Candidates from crystals that contain potassium with a target minimum direct gap

Candidates: 12 crystals that contain potassium. Target: a minimum direct gap of 3.40 eV, within 0.20 eV. Method r2SCAN, code GPAW 26.7.0, one candidate per run. The formation energy of each candidate is known from previous calculations:

```
candidate  structure  formation energy (eV/atom)
KBrF4         I4/mcm                      -1.748
K2SnCl6       P2_1/c                      -1.728
KInF4          I-4m2                      -2.737
K3SiF7        P4/mbm                      -3.291
K6NbSbSe8         R3                      -1.185
KScHf2O6        Amm2                      -3.351
K2PtI6         Fm-3m                      -1.035
KYHf2O6         Amm2                      -3.466
KBaI3            R-3                      -2.050
K4CdP2          R-3m                      -0.479
KAlSiO4         P6_3                      -2.972
K2GeBr6       P2_1/c                      -1.351
```

Trend from earlier results, limited to crystals that contain potassium: higher formation energy, mostly smaller minimum direct gap. Candidates are picked accordingly.

1. Starting with KYHf2O6 gives a minimum direct gap of 4.99 eV.
2. The value is above the target, so KAlSiO4 comes next. Its formation energy, -2.972 eV/atom, is higher, and its result is 5.34 eV.
3. KAlSiO4 does not follow the rule of thumb: its result moved away from the target. Other factors besides formation energy play a part. Since the value is above the target, a candidate with a higher formation energy follows: KBaI3, at -2.050 eV/atom. Result: 4.74 eV.
4. The result exceeds the target. Next is a crystal with a higher formation energy, K2GeBr6 (-1.351 eV/atom), which gives 1.36 eV.
5. From the last two points, a linear estimate points to a formation energy of roughly -1.773 eV/atom. KBrF4, with -1.748 eV/atom, is the nearest candidate left. Its result is 3.75 eV.
6. A linear estimate from the last two results gives a formation energy of about -1.690 eV/atom. The closest remaining candidate is K2SnCl6 (-1.728 eV/atom), which yields 3.39 eV.

With 3.39 eV, K2SnCl6 meets the target after six runs.